# Locating the biaxial strain in its plane that yields a desired mean nearest-neighbour distance for WTe2 (single layer)

At which biaxial strain in its plane does the mean nearest-neighbour distance of WTe2 (single layer) reach 2.736 Å, within 0.001 Å? We answer this with SevenNet-0 calculations in SevenNet. Calculations are available only at -1, 0, +1 and +2 %.

At +2 %, the initial calculation yields 2.731 Å.

The first run used a setting at one end of the available range and gave a value below the target, so only settings on one side remain. The next run, at 0 %, gives 2.736 Å. The search is complete after two runs, since this value matches the target within the tolerance.